Among 13 crystals that contain cobalt, I wanted to find one with a net spin moment per atom of 1.389 μB, allowing 0.070 μB. Rather than calculating all of them, I computed the net spin moment per atom with r2SCAN in GPAW for one candidate after another.

From earlier calculations, the volume per atom of each candidate is already known. I list these values in the following table.

```
candidate            volume per atom (Å³)
Co2Pd (CdI2 type)                  12.418
MgZnCo2F10 (C2)                    12.018
Hf2CoPd (Heusler)                  17.178
BaCo2As2 (I4/mmm)                  19.832
Co6NiPt (P-6m2)                    11.434
FeCo2Pd (I4/mmm)                   12.374
CoGe (CsCl type)                   12.161
TiNbCo4 (F-43m)                    12.716
NbCo2Pt (P4/mmm)                   13.227
Co5Ni2Si2Ge2 (P3m1)                11.730
TaCo (CsCl type)                   14.556
Fe3Co2Ni (P-3m1)                   11.521
MnGaCo2 (Heusler)                  11.531
```

In earlier results for crystals that contain cobalt, the volume per atom and the net spin moment per atom have mostly moved in opposite directions, a larger volume per atom going with a smaller net spin moment per atom. I follow this trend in picking the next candidate.

1. The first candidate is FeCo2Pd, with a net spin moment per atom of 1.778 μB.
2. This is too high, so I turned to a crystal with a larger volume per atom: NbCo2Pt, whose volume per atom is 13.227 Å³. It gives 0.237 μB.
3. A straight line through the last two results puts the target at a volume per atom of about 12.589 Å³. Of the remaining candidates, TiNbCo4 comes nearest, at 12.716 Å³, and it gives 0.889 μB.
4. The straight line through the previous two points meets the target at a volume per atom near 12.324 Å³. I chose Co2Pd, at 12.418 Å³, as the nearest remaining candidate and found 1.360 μB.

I stop here, since this crystal meets the target of 1.389 μB.